Which of 12 films that contain silver has a surface energy of 0.39 J/m², within 0.06 J/m²? We calculated the surface energy with r2SCAN+D3(BJ) in the unnamed code, one candidate at a time. The table below lists the mean nearest-neighbour distance of each candidate from earlier calculations.

| candidate | crystal structure | film | mean nearest-neighbour distance (Å) |
|---|---|---|---|
| LiAg(110) | CsCl type | 8.9 Å | 2.69 |
| Ti4Al5Ag(110) | P4/mmm | 4.0 Å | 2.68 |
| SrAgBiSe3(010) | P2_1/m | 10.4 Å | 2.74 |
| Ag2SeO4(001) | Fddd | 12.5 Å | 1.86 |
| Ag2HgGeSe4(100) | I-42m | 14.7 Å | 2.45 |
| Zr4AgAu(110) | P4/mmm | 6.9 Å | 2.91 |
| AgSe(110) | zinc blende | 19.0 Å | 2.52 |
| Ag2CO3(001) | P2_1/m | 9.8 Å | 1.58 |
| Ag2GeTeS2(010) | Imm2 | 11.9 Å | 2.36 |
| BaAgBi(11-20) | P6_3/mmc | 9.8 Å | 3.01 |
| ThAg2(10-11) | P6/mmm | 10.3 Å | 2.91 |
| Ag2SnSeS2(100) | Cmc2_1 | 6.1 Å | 2.42 |

The choice of candidates followed a trend from earlier results for films that contain silver. In these, the mean nearest-neighbour distance and the surface energy mostly rise together.

The first calculation, for BaAgBi(11-20), gives 0.80 J/m². The value is too high. The next candidate, SrAgBiSe3(010), has a smaller mean nearest-neighbour distance of 2.74 Å and gives 0.65 J/m². A linear estimate places the target near a mean nearest-neighbour distance of 2.27 Å. The closest remaining candidate is Ag2GeTeS2(010), with 2.36 Å, which gives 0.41 J/m². The result is within the tolerance, so the search ends with this crystal after three runs.